### Biaxial strain in the (001) plane as a means of fixing the in-plane stress of ZrTi6N7 (C2/m)

Aim: to find the biaxial strain in the (001) plane at which the in-plane stress of ZrTi6N7 (C2/m) reaches -4.99 GPa, within 0.90 GPa. Method: r2SCAN calculations in VASP. Calculations can be carried out at the following settings only: -1.6, -0.8, +0.8 and +1.6 %.

Run 1, at +1.6 %, gives 8.64 GPa.

At this stage the result is too high, and more stretching needs more tensile stress. Setting +0.8 % is therefore run next. It gives 4.45 GPa.

Estimate (straight line through the last two runs): about -1.00 %. Next run at -0.8 %, nearest available. Result: -4.71 GPa.

The result agrees with the target of -4.99 GPa to within the tolerance, so the search is complete after three runs.

All calculations performed are summarised in the following table, in chronological order.

| strain (%) | in-plane stress (GPa) |
|---|---|
| 1.6 | 8.64 |
| 0.8 | 4.45 |
| -0.8 | -4.71 |